The question is at which pressure the mean nearest-neighbour distance of HfPbSO2 (P4/mmm) reaches 2.285 Å, within 0.003 Å. Calculations with PBE in CP2K answer it. Runs are available only at 0, 2.5, 5, 7.5 and 10 GPa.

The first run, at 2.5 GPa, gives 2.323 Å. The result so far is too high. Since pressure usually brings the atoms closer together, the next setting is 7.5 GPa. It gives 2.297 Å. A linear estimate from the last two runs puts the target near 9.8 GPa. The closest available setting is 10 GPa, which gives 2.286 Å. That is within the tolerance, so no further run is needed.